A scan over the share of Al replaced by In to reach a wanted mean nearest-neighbour distance for Al3BSb2As2 (Amm2)

The question here is at which share of Al replaced by In the mean nearest-neighbour distance of Al3BSb2As2 (Amm2) reaches 2.469 Å, within 0.004 Å. We answer it with r2SCAN calculations in GPAW. Runs can be done at 0, 33.3, 66.7 and 100 %, but not at any setting in between or beyond.

A first calculation at 33.3 % yields 2.400 Å. The value is below the target, but one run alone cannot tell us which way to move. A second run at 100 % gives 2.467 Å. That falls close enough to 2.469 Å, and the search is done.